The pressure at which the elastic constant C12 of BaClF (P4/nmm) comes to 33.24 GPa, within 1.00 GPa, is sought. Calculations were performed with PBEsol in Quantum ESPRESSO 7.5. No settings other than 0, 1.5, 3 and 6 GPa were considered in the calculations.

The first run, at 0 GPa, gives 26.93 GPa.

A value that was too low was obtained in the first run, which used one of the two extreme settings. The remaining candidates all lay on one side, and 1.5 GPa was taken next. The result was 33.67 GPa. The target 33.24 GPa is thereby reached within the tolerance, and no further runs were made.